We look for the biaxial strain in the (001) plane that gives K4Ag2BiAs (Amm2) a minimum direct gap of 1.04 eV, within 0.01 eV. Each run is a PBEsol calculation in CP2K 2026.2. Runs were possible at a fixed set of settings only. These were -1.5, 0, +1.5 and +3 %.

The first run is at 0 %. It gives 1.17 eV. The result is above the target. We need a second point to learn the direction. At +1.5 %, we get 1.11 eV.

A straight line through the last two runs hits the target at about +3.3 %. The nearest available setting is +3 %. It gives 1.04 eV. This is close enough to the target of 1.04 eV. The search stops after three runs.